For Ga3PO7 (R3m), the question is which biaxial strain in the (0001) plane yields a band gap of 4.736 eV, within 0.020 eV. The answer is sought through HSE06@PBE calculations performed with GPAW 26.7.0. The crystal structures had been relaxed beforehand with PBE. The runs were restricted to 0, +1, +2 and +3 %, and no other settings can be evaluated.

The run at 0 % returns 4.839 eV. An extreme setting was used for the first run, and the resulting value exceeded the target. The remaining settings all lie on one side of it. Of these, +2 % came next and gave 4.587 eV. The straight line through the previous two results meets the target at about +0.8 %. Taking the nearest available setting, +1 %, the value obtained is 4.731 eV. The target is thereby reached within the tolerance, which ends the search after a total of three runs.